To determine the strain along [0001] under uniaxial stress at which MgZnO2 (R-3m) attains a band gap of 2.28 eV, within 0.01 eV, a series of PBEsol calculations was carried out in VASP. Calculations are available only at -2, -1, 0, +1 and +2 %, so the search is confined to these settings.

Starting at 0 %, the calculation gives 2.19 eV.
The value is too low, but the direction of the required change is not yet known. A calculation at +1 % gives 2.14 eV.
A linear estimate based on the two most recent runs places the target near -1.8 %, so the next calculation is made at -2 %, the closest available setting. It yields 2.28 eV.
That result falls within the tolerance, which brought the search to an end.

In the table below, the runs described above appear in the sequence in which they were performed.

```
strain (%)  band gap (eV)
0                    2.19
1                    2.14
-2                   2.28
```